Using GPAW 26.7.0 with PBE, I determine at which biaxial strain in the (110) plane the density of YNi2B2C (I4/mmm) is 5.845 g/cm³, to within 0.020 g/cm³. The protocol allows runs at -1.5, 0, +1.5 and +3 % and at no other settings.

My first calculation is at 0 %, with a result of 6.104 g/cm³. The last run left the value too high. Given that stretching a crystal usually lowers its density, the next setting should be +3 %. With it I get 5.844 g/cm³. That meets the target of 5.845 g/cm³ within the tolerance, and the search ends after two runs.